## Finding the biaxial strain in the (100) plane that gives AlCo2Pt (Pmmm) the volume per atom we want

You wanted to know at which biaxial strain in the (100) plane AlCo2Pt (Pmmm) has a volume per atom of 13.073 Å³, to within 0.030 Å³. I ran MACE-MPA-0 in MACE at several settings to find out. Only -1.6, -0.8, 0, +0.8 and +1.6 % are available as settings for these runs.

Starting at 0 %, the calculation gave 12.778 Å³. With the current value too low, and given that stretching a crystal usually gives it more volume, the sensible next step was +1.6 %. It produced 13.058 Å³. Since that falls inside the tolerance, no further runs were needed. In total it took two runs.